Choosing the strain along [010] under uniaxial stress that gives NbCrSe2S2 (P2/m) a wanted transverse strain

We look for the strain along [010] under uniaxial stress at which NbCrSe2S2 (P2/m) has a transverse strain of 0.31 %. A deviation of up to 0.06 % is accepted. The calculations use rev-vdW-DF2 in VASP 6.6.1. Runs can be carried out at -2.4, -1.2, +1.2 and +2.4 % and at no other settings.

The first run is at +2.4 %. It gives −0.54 %. At this point the value is too low. The relevant fact is that a crystal that is stretched in one direction usually shrinks across it. This points to +1.2 % as the next setting. The run gives −0.26 %.

A linear estimate from the last two runs puts the target near −1.2 %. The closest setting that can be used is −1.2 %. The run there gives 0.28 %. The target of 0.31 % is met at −1.2 %, with 0.28 %.